How the pressure can be chosen to give InNi2 (P6_3/mmc) a set lattice parameter c

For InNi2 (P6_3/mmc), we look for the pressure that brings the lattice parameter c to 5.23 Å, allowing a deviation of 0.01 Å, and we do so by running PBE calculations in VASP 6.6.1. The only settings at which we can run the calculation are 0, 2, 4 and 6 GPa.

We begin at 0 GPa, where the calculation yields 5.26 Å. To correct a value that is too high, we use the fact that pressure usually shortens the lattice parameters. It points to 4 GPa as the next setting, for which we find 5.20 Å.

If we draw a straight line through the last two results, it meets the target at roughly 2.0 GPa. We therefore run at 2 GPa, the closest setting available, and obtain 5.23 Å. That falls within the tolerance, so no further runs are needed, and the search is complete after three runs.

The following table brings together the runs from the preceding discussion, arranged in the order in which they were done.

```
pressure (GPa)  c (Å)
0                5.26
4                5.20
2                5.23
```